Finding the biaxial strain in the (001) plane at which InAlSb2 (P-4m2) reaches the wanted volume per atom

Using PBEsol in VASP 6.6.1, I looked for the biaxial strain in the (001) plane that brings the volume per atom of InAlSb2 (P-4m2) to 31.13 Å³, to within 0.03 Å³. Keep in mind that we can run it at -2.25, -1.5, -0.75 and 0 %, and at no other setting.

The first setting tried was 0 %, and it gave 31.83 Å³. Up to now the value is too high. It is known that stretching a crystal usually gives it more volume. Following that, the search moves on to −1.5 %, where the result is 31.37 Å³. Drawing a straight line through the last two results puts the target at roughly −2.28 %. The closest setting I could use was −2.25 %, and it gave 31.13 Å³. That meets the target within the tolerance, so there was no need to go further. In all, the search used three runs.